The aim was a Debye temperature of 211 K for PbSe (rock salt), within 1 K, by adjusting the share of Se replaced by S. All runs were PBE calculations in CP2K 2026.2. We can run at 0, 25, 50, 75 and 100 %, but not at anything in between or beyond those.

Starting at 0 %, I obtained 199 K. The opening run took the setting at one limit of the range and fell short. Every remaining candidate therefore lay on one side, and 25 % came next, giving 205 K. A straight line through the last two runs reaches the target at about 50 %. The nearest available setting is 50 %, which gave 211 K. That falls within the tolerance, so no further runs were needed.